# Finding which of the crystals that contain palladium reach a wanted formation energy

A formation energy of -0.2044 eV/atom, within 0.0300 eV/atom, is the target. The 8 candidates are crystals that contain palladium, and each is calculated individually with r2SCAN in GPAW. The volume per atom of each candidate is known from earlier calculations. The following table lists these values.

```
candidate    structure  volume per atom (Å³)
Ag2PdH4         I4/mmm                 10.69
LiPd2Ge        Heusler                 13.74
Ni4Pd3SiGe4       I4mm                 13.75
Pd4Pt2Si3         Amm2                 14.42
Sr2PdSe3          Immm                 27.28
LiAgPdH2          Cmcm                 10.84
InAuPd2       P4_2/mmc                 16.88
CuAgPdBi         F-43m                 18.06
```

For crystals that contain palladium, earlier results link volume per atom and formation energy. Those with a larger volume per atom mostly have a lower formation energy. This relation guides the choice.

1. The first calculation is for InAuPd2. It yields a formation energy of -0.4173 eV/atom.
2. Since the result is too low, Pd4Pt2Si3 is chosen next for its smaller volume per atom of 14.42 Å³. It yields -0.7030 eV/atom.
3. Contrary to expectation, Pd4Pt2Si3 lies further from the target. This shows that the volume per atom alone does not decide the outcome. A result that is too low calls for a smaller volume per atom. The candidate Ag2PdH4 has 10.69 Å³. It yields 0.1628 eV/atom.
4. A straight line through the last two results puts the target at a volume per atom of about 12.27 Å³. Of the crystals left, LiAgPdH2 comes nearest (10.84 Å³) and gives -0.1904 eV/atom.

This crystal is therefore the one that was sought.